Which of 8 crystals of space group C2 has a linear thermal expansion coefficient at 300 K of 4.9 ×10⁻⁶/K, within 0.3 ×10⁻⁶/K? We answer this by calculating the linear thermal expansion coefficient at 300 K of one candidate after another with PBEsol in VASP 6.6.1. The following table lists the formation energy of the candidates, taken from earlier calculations.

<table>
<tr><th>candidate</th><th>formation energy (eV/atom)</th></tr>
<tr><td>Ta3NbP4</td><td>-1.042</td></tr>
<tr><td>TeSe5</td><td>-0.004</td></tr>
<tr><td>Ta4AsP3</td><td>-0.902</td></tr>
<tr><td>Ta4As3P</td><td>-0.692</td></tr>
<tr><td>LaYNb2O8</td><td>-3.272</td></tr>
<tr><td>TaNb3P4</td><td>-1.085</td></tr>
<tr><td>ScInSi2O7</td><td>-2.808</td></tr>
<tr><td>YScSi2O7</td><td>-3.309</td></tr>
</table>

Earlier results for crystals of space group C2 link a higher formation energy to a larger linear thermal expansion coefficient at 300 K in most cases, and the candidates are chosen accordingly.

1. For Ta4AsP3, the first candidate, the linear thermal expansion coefficient at 300 K comes out as 5.3 ×10⁻⁶/K.
2. The value is too high. We therefore turn to Ta3NbP4, whose formation energy is lower at -1.042 eV/atom, and obtain 5.0 ×10⁻⁶/K.

This matches the target of 4.9 ×10⁻⁶/K, so the search ends with this crystal.